I searched for the strain along [100] under uniaxial stress that gave Ba2HfTiO6 (P4/mmm) a mean nearest-neighbour distance of 2.183 Å within 0.001 Å, calculating each setting with PBE in VASP 6.6.1. The set of settings open to calculation was -2.25, -1.5, -0.75 and 0 %, and nothing else.

At 0 %, the first result was 2.196 Å. Since stretching a crystal usually moves its atoms apart and the current value was too high, the next run went to -0.75 %. That run gave 2.192 Å. The last two runs, joined by a straight line, pointed to about -2.44 %. The closest setting I could use was -2.25 %, and it gave 2.183 Å. The result was within the tolerance, which ended the search after three runs.